## Search for the pressure at which NbPI (P-6m2) reaches a given density of states near the Fermi level

The search looks for the pressure that brings the density of states near the Fermi level of NbPI (P-6m2) to 0.63 states/eV per atom within 0.01 states/eV per atom, using optB88-vdW calculations in VASP. All calculations use structures relaxed earlier with rev-vdW-DF2. Each run must use one of the following settings: 0, 0.5, 1, 1.5 and 2 GPa.

Run 1 at 0 GPa: 0.98 states/eV per atom. The value from the first run, made at an end of the range, is too high. The settings left all lie on one side. The next run uses 1 GPa and yields 0.66 states/eV per atom. The direction was right but the step too short. Going further, to 2 GPa, gives 0.61 states/eV per atom. The linear estimate from the last two runs is about 1.60 GPa. The next run uses the nearest available setting, 1.5 GPa, and gives 0.63 states/eV per atom. That is close enough to 0.63 states/eV per atom, and no further runs are made.